# Finding the share of O replaced by S at which ZrHfN2O (Cm) reaches a target formation energy

Which share of O replaced by S gives ZrHfN2O (Cm) a formation energy of -1.9015 eV/atom? We accept results within 0.0300 eV/atom. The calculations use MACE with MACE-MPA-0+D3(BJ). The choice is limited to 0, 33.3, 66.7 and 100 %. A run at a setting in between is not possible.

We start at 33.3 %. The result is -2.0720 eV/atom.

We are below the target. To find the direction, we also run at 0 %. This gives -2.2902 eV/atom.

We draw a straight line through the last two results. It meets the target near 59 %. We run at 66.7 %, the closest setting, and get -1.8808 eV/atom.

The value matches -1.9015 eV/atom within the tolerance, and no further run is needed.